# Finding the right biaxial strain in the (0001) plane for the maximum zone-centre phonon frequency without LO shift of InP (wurtzite)

You wanted to know what biaxial strain in the (0001) plane brings the maximum zone-centre phonon frequency without LO shift of InP (wurtzite) to 336.50 cm⁻¹, give or take 1.00 cm⁻¹. I ran GFN1-xTB calculations in tblite to find out. I should mention that I'm limited to -2, -1, 0, +1 and +2 %, and runs at any other setting aren't possible.

The first run, at +1 %, gave 330.88 cm⁻¹. Too low, then, though from one point there's no telling which way to go. I therefore did a second run at 0 %, which came out at 335.96 cm⁻¹. That falls within the tolerance, so no further runs were needed.